Finding a crystal with a target formation energy among crystals that contain titanium

I ask which of 8 crystals that contain titanium has a formation energy of −0.43 eV/atom, within 0.10 eV/atom, and calculate the formation energy one candidate at a time with PBE in VASP 6.6.1. The volume per atom of each candidate is known from earlier calculations and is listed in the table below.

| candidate | volume per atom (Å³) |
|---|---|
| Hf2Ti2CN3 (Cm) | 10.9 |
| TiWGe2 (Pmm2) | 15.9 |
| TiIn (CsCl type) | 19.4 |
| Ti6Ga16Ni7 (Fm-3m) | 14.5 |
| Ti3NiO6 (R3) | 10.4 |
| ZrTiSn2O6 (R3m) | 13.9 |
| SrTiO3 (P4mm) | 12.3 |
| TiVW (Imma) | 16.1 |

In earlier results for crystals that contain titanium, candidates with a larger volume per atom mostly showed a higher formation energy. I choose the next candidate accordingly. A first calculation for TiWGe2 yields −0.12 eV/atom. The result exceeds the target. I therefore choose Ti6Ga16Ni7, whose volume per atom is smaller at 14.5 Å³, and obtain −0.42 eV/atom. This crystal is the one sought, as its value is close enough to −0.43 eV/atom to meet the tolerance.